The task is to find which of 14 crystals that contain molybdenum has a formation energy of -0.786 eV/atom, within 0.040 eV/atom. The formation energy is calculated for one candidate at a time, with r2SCAN+D3(BJ) in GPAW. Earlier calculations supply the volume per atom. The table gives it for every candidate.

| candidate | volume per atom (Å³) |
|---|---|
| ReMoTe2Se2 (P3m1) | 22.798 |
| WMoP2I2 (Pmc2_1) | 22.613 |
| MoSe2 (P6_3/mmc) | 20.401 |
| VReMo2S8 (Pmm2) | 17.280 |
| MoSeS (P3m1) | 19.078 |
| ZrMoS4 (Cm) | 19.651 |
| Mo2TeSeS2 (P3m1) | 20.175 |
| MoTeSe (P-3m1) | 22.793 |
| Ti2WMoS8 (Pm) | 18.313 |
| MoSeS (P-3m1) | 19.089 |
| WMoSe2S2 (P3m1) | 19.103 |
| Mo2TeSe2S (P3m1) | 20.835 |
| TaW2MoS8 (P3m1) | 18.262 |
| ReMoSe4 (P2_1/m) | 20.654 |

Earlier results cover crystals that contain molybdenum. In them, a higher formation energy usually accompanies a larger volume per atom. That trend guides which candidate comes next. MoSeS (P3m1) is calculated first. Its formation energy is -0.908 eV/atom. The result is too low. Next comes ZrMoS4, with a larger volume per atom of 19.651 Å³. Its value is -1.248 eV/atom. For ZrMoS4, the value went the wrong way. The rule of thumb failed here. The volume per atom alone does not decide. The search continues. To bring the value up, WMoP2I2 is chosen for its larger volume per atom (22.613 Å³). Result: -0.028 eV/atom. Linear estimate: the target lies at a volume per atom of about 20.773 Å³. Among those left, Mo2TeSe2S is closest, with 20.835 Å³. It gives -0.694 eV/atom. The last two results define a straight line. It reaches the target at a volume per atom of roughly 20.589 Å³. ReMoSe4, at 20.654 Å³, is the nearest remaining crystal. It yields -0.503 eV/atom. With ReMoSe4, the result drifted away from the target. So the volume per atom is only a rough guide. The search goes on. We need a lower result, which points to a smaller volume per atom. Mo2TeSeS2, with 20.175 Å³, gives -0.760 eV/atom. This crystal is the one sought. The search ends.